### Finding the strain along [0001] under uniaxial stress that gives AlGaIn2O6 (R3) a chosen effective hole mass

The task here is to find the strain along [0001] under uniaxial stress at which the effective hole mass of AlGaIn2O6 (R3) comes to 1.636 mₑ, within 0.007 mₑ. We answer it by calculation with PBEsol in VASP 6.6.1. For this question the available settings are -1, 0, +1 and +2 %, and the answer must be drawn from among them.

Starting at 0 %, we find 1.681 mₑ.

Since the value is too high and a single run gives no direction, a further run follows at +2 %. It gives 1.570 mₑ.

A straight line through the last two runs reaches the target at about +0.8 %. The nearest setting available is +1 %, which gives 1.639 mₑ.

With this result inside the tolerance, the search is complete. It took three runs.